Picking a crystal by density from among crystals that contain molybdenum

Among 13 crystals that contain molybdenum, we are looking for one with a density of 11.87 g/cm³, within 0.20 g/cm³. We compute the density for one crystal after another, using LDA in VASP.

To guide the choice we have the mean atomic mass for all candidates, as listed here.

| candidate | structure | mean atomic mass (u) |
|---|---|---|
| CsMoO4 | F-43m | 49 |
| WMoSe4 | P-6m2 | 99 |
| TiMo | Cmmm | 72 |
| HfMo | Cmmm | 137 |
| Ba2CaMoO6 | Fm-3m | 51 |
| MoSb | CsCl type | 109 |
| MoN2 | P4/mbm | 41 |
| HfMo2 | cubic Laves | 123 |
| MoGe2 | I4/mmm | 80 |
| MoSb | rock salt | 109 |
| Mo2C | Pbcn | 68 |
| Mo3Sb7 | Im-3m | 114 |
| Mo2C | P-3m1 | 68 |

We can use a trend from earlier results: among crystals that contain molybdenum, the mean atomic mass and the density mostly rise together. So when the density should be higher, we pick a candidate whose mean atomic mass is higher. We begin with Ba2CaMoO6. The calculation gives 5.93 g/cm³. As the result falls short of the target, HfMo, with a higher mean atomic mass of 137 u, is calculated next and gives 13.22 g/cm³. Linearly, the last two results point to a mean atomic mass near 121 u. The closest candidate still open is HfMo2 at 123 u, which gives 11.91 g/cm³. This is the crystal we were looking for, so the search ends here.